# Finding a crystal with a given Debye temperature among crystals that contain lead

The target is a Debye temperature of 398.81 K, with a tolerance of 10.00 K. There are 12 crystals that contain lead to choose from. We calculate them one at a time, with SevenNet-0 in SevenNet.

Before we start, let us look at what is known. Earlier calculations provide the volume per atom of each candidate. The table lists them.

```
candidate            volume per atom (Å³)
Si2Sn2Pb (R3m)                     30.719
KPb2 (cubic Laves)                 37.014
SrPb3O4 (Pm-3m)                    18.142
Si3Sn6Pb (Cm)                      31.809
Pb4Se3S (Pm-3m)                    29.328
Li2Ta2PbO7 (I4/mmm)                12.324
Co3PbC (Pm-3m)                     11.895
PbSe (rock salt)                   30.122
CdPbO3 (R-3)                       14.732
LaPbO (P4/nmm)                     25.280
Ni3SnPbS2 (R-3m)                   17.359
Si2GePbO8 (C2/m)                    9.944
```

The volume per atom is a good guide here. For crystals that contain lead, earlier results show that a larger volume per atom mostly means a lower Debye temperature. We choose candidates with this in mind.

1. Let us begin with SrPb3O4. Its Debye temperature is 253.81 K.
2. The target is higher than this. We move to a crystal with a smaller volume per atom. That is Si2GePbO8, at 9.944 Å³. The result is 607.06 K.
3. A straight line through the last two results puts the target at a volume per atom of about 14.777 Å³. Of the remaining candidates, CdPbO3 comes nearest (14.732 Å³), and it gives 276.13 K.
4. By a straight line through the last two points, the target lies near 12.957 Å³ in volume per atom. Li2Ta2PbO7 (12.324 Å³) is nearest and gives 423.05 K.

After four runs, the search has not found the crystal it was looking for. The search rule and the results so far both point to a volume per atom between 12.324 Å³ and 14.732 Å³. We checked the remaining candidates against this range. None of them falls inside it. For comparison, the closest result was 423.05 K, for Li2Ta2PbO7.